The task is to find the pressure at which the lattice parameter b of ZrHf2Se4S2 (Cm) reaches 3.5586 Å, within 0.0060 Å. We answer this with PBE+D3(BJ) calculations in VASP 6.6.1. In this workflow the setting can take the values 0, 2, 4 and 8 GPa and nothing in between.

The first run, at 0 GPa, gives 3.6885 Å. The current value is too high. Since pressure usually shortens the lattice parameters, the next setting has to lie on the side that corrects this, which is 4 GPa. It gives 3.6192 Å. From a straight line through the last two points, the target should lie near 7.5 GPa. The nearest setting we can use is 8 GPa, and it gives 3.5609 Å. With that, the target is reached within the tolerance and the workflow stops.